The question here is at which thickness of a film with (11-20) faces the electron affinity of In4P3N (R3m) reaches 4.63 eV, within 0.04 eV, and we answer it with PBE calculations in the unnamed plane-wave code. What we have to work with is a fixed set of settings, namely 4.1, 6.1, 8.1 and 10.2 Å.

The first run is at 4.1 Å, and it comes out at 3.86 eV. An extreme setting was tried first, and its value is too low. The search therefore moves to the remaining side, starting with 8.1 Å, which yields 4.46 eV. Right direction, not enough distance, so we push on to 10.2 Å, which gives 4.60 eV. So we have hit the target of 4.63 eV within the tolerance, and it took three runs in total.